The aim is to find, among 16 crystals of space group P6_3/mmc, one with a mean nearest-neighbour distance of 2.406 Å to within 0.030 Å. Each candidate was calculated in turn with PBEsol in the unnamed code.

Each candidate's mean atomic mass, already known, is given below.

| candidate | mean atomic mass (u) |
|---|---|
| V2AlC | 35.22 |
| ReC2 | 70.08 |
| Hf2AlN | 99.49 |
| CaTe | 83.84 |
| ScCr2 | 49.65 |
| V2GaC | 45.90 |
| VRh3 | 89.92 |
| Zr2TlC | 99.71 |
| Al11InO17 | 23.57 |
| VB2 | 24.19 |
| TiRe2 | 140.10 |
| Nb4VS8 | 52.23 |
| MgAgN | 48.73 |
| Zr2AlC | 55.36 |
| Zn2AlInO5 | 39.17 |
| TaMo2N3 | 69.15 |

Earlier results for crystals of space group P6_3/mmc suggest that the mean nearest-neighbour distance is mostly larger where the mean atomic mass is higher, and the search uses this as a guide.

First up is Al11InO17: its mean nearest-neighbour distance comes out at 1.835 Å. Too low. A higher mean atomic mass should help, so CaTe (83.84 u) comes next, giving 3.083 Å. Linearly, the target should lie at a mean atomic mass of about 51.15 u. The nearest remaining crystal is Nb4VS8 (52.23 u), which gives 2.406 Å. That identifies the crystal sought, and no further candidates are needed.